### Tuning the minimum direct gap of CdMoTeO6 (P-42_1m) by biaxial strain in the (001) plane

Exercise: at which biaxial strain in the (001) plane does the minimum direct gap of CdMoTeO6 (P-42_1m) reach 2.890 eV, within 0.020 eV? Calculations with LDA in GPAW answer this. The structures had been relaxed beforehand with a different method, rev-vdW-DF2. Runs are possible only at -4.5, -3, -1.5 and 0 %.

Start at -1.5 %: the result is 3.016 eV. The value is above the target, but one point gives no direction. A second run at -3 % gives 2.939 eV.

Drawing a straight line through the last two points puts the target near -4.0 %. We run the nearest setting, -4.5 %, and get 2.854 eV. The target 2.890 eV falls between the results for the adjacent settings -4.5 % and -3 %, and neither lies within the tolerance. The closest result is 2.854 eV, for -4.5 %. A linear estimate gives about -3.9 %.